I wanted to find the pressure at which the mean nearest-neighbour distance of CaLi2SiO4 (I-42m) reaches 1.7802 Å, within 0.0010 Å, using PET-MAD-S 1.6 calculations in UPET. The available settings are limited to 0, 2.5, 5, 7.5 and 10 GPa, and I have no runs at any other value.

I began with a run at 5 GPa, which gave 1.7941 Å. At this point the result is too high. I know that pressure usually brings the atoms closer together, so the next setting to try is 10 GPa. It gave 1.7805 Å. The result lies within the tolerance of the target, so no further runs are needed.